### Pressure needed for a given lattice parameter c in SiC (R3m)

This search varies the pressure for SiC (R3m). The target is a lattice parameter c of 60.578 Å, give or take 0.030 Å. The calculations use SevenNet-l3i5 in SevenNet 0.13.0. We can run at 0, 1.5, 3 and 6 GPa. No other settings are possible.

First run: at 6 GPa, the value is 60.152 Å.

The current value is too low. The next setting follows from physics, because pressure usually shortens the lattice parameters. We choose 3 GPa. It yields 60.421 Å.

Drawing a straight line through the last two results gives about 1.2 GPa. The nearest setting we can use is 1.5 GPa. There the value is 60.562 Å.

The tolerance is met, so the search ends. It took three runs in total.